### Which of the crystals of four elements has the density I am after

I want to find which of 13 crystals of four elements has a density of 3.94 g/cm³, within 0.20 g/cm³. I calculate the density for one candidate at a time with PBEsol in VASP 6.6.1. Candidates with their mean atomic mass, known in advance:

```
candidate    structure  mean atomic mass (u)
HfVCN            I-4m2                  63.9
Al4Ga2SbAs5       P3m1                  62.0
GaSiCN            P3m1                  31.0
Sc4GaInN6         C2/m                  37.4
Nb4BCO2          P-3m1                  53.3
HfTi3Be4Si4       P2/m                  39.2
Ba2ZrGeO6         Amm2                  53.5
Zr2SnPb3O9          Cm                  71.1
ScCdCuO3          P3m1                  44.8
TiAl2GaO6           R3                  26.8
Mg14FeCuO16     P4/mmm                  22.4
RbLiBi2O6           R3                  60.6
Na3TaNb2O9        Cmmm                  38.6
```

Previous results for crystals of four elements link a higher mean atomic mass with a higher density in most cases, and I choose the next candidate with that in mind. Starting with HfTi3Be4Si4, I get a density of 5.09 g/cm³. To bring the value down I chose GaSiCN, whose mean atomic mass of 31.0 u is lower. Its result is 4.78 g/cm³. Above target. Next candidate: Mg14FeCuO16, mean atomic mass 22.4 u, which is lower. It gives 3.96 g/cm³. Good enough: this crystal meets the target, and it took three runs.